### Target in-plane stress for WSnO5 (Pmc2_1): search over biaxial strain in the (100) plane

The biaxial strain in the (100) plane is sought at which WSnO5 (Pmc2_1) has an in-plane stress of 0.292 GPa, to within 0.030 GPa. The in-plane stress is calculated with PBE using VASP. Runs can be performed at -1.6, -0.8, +0.8 and +1.6 %, and at no other setting.

The first run, at −0.8 %, gives −0.163 GPa. It is known that more stretching needs more tensile stress. As the value was too low, the search moved to +1.6 %, and the result was 0.295 GPa. This meets the target within the tolerance. In total, two runs were needed. An interpolation between runs places exactly 0.292 GPa at about +1.584 %.